## Searching crystals that contain nitrogen for a target elastic constant C44

This search covered 16 crystals that contain nitrogen and sought an elastic constant C44 of 188 GPa, within 6 GPa. Each candidate was calculated individually with PET-MAD-S 1.6 using UPET. The formation energy of each candidate, known from earlier calculations, is listed below.

```
candidate          formation energy (eV/atom)
TaW2N3 (R32)                            −0.56
Ga3In2N5 (R3m)                          −0.37
In2PN (P3m1)                            −0.07
TiNb2MoN4 (P-6m2)                       −1.15
Nb4Ru2CN (P-3m1)                        −0.54
Sn3N4 (P31c)                             0.20
HfGe5N8 (R-3m)                          −0.29
TiMoN (I-4m2)                           −0.96
AlInB2N4 (R3m)                          −0.51
Nb3CN2 (P-3m1)                          −1.00
Al4GaN5 (R-3m)                          −1.23
Hf3Ti4N7 (R-3m)                         −1.93
Ge5SnN8 (I-4)                           −0.04
TiTaNb2N4 (R3m)                         −1.33
VW2CN2 (P3m1)                           −0.53
Al2Ga3InN6 (P31m)                       −0.90
```

Among crystals that contain nitrogen, a higher formation energy had mostly gone with a lower elastic constant C44 in earlier results, and this was used to select the next candidate. First, 140 GPa was obtained for HfGe5N8. The value lay below the target, and the search moved to a lower formation energy. The candidate Al2Ga3InN6, with a formation energy of −0.90 eV/atom, gave 93 GPa. The calculation for Al2Ga3InN6 departed from the rule of thumb and moved the result away from the target, showing that more than the formation energy mattered. We continued the search. To raise the result, we selected Hf3Ti4N7, whose formation energy of −1.93 eV/atom was lower, and obtained 185 GPa. The candidate Hf3Ti4N7 met the target of 188 GPa with 185 GPa, after three runs.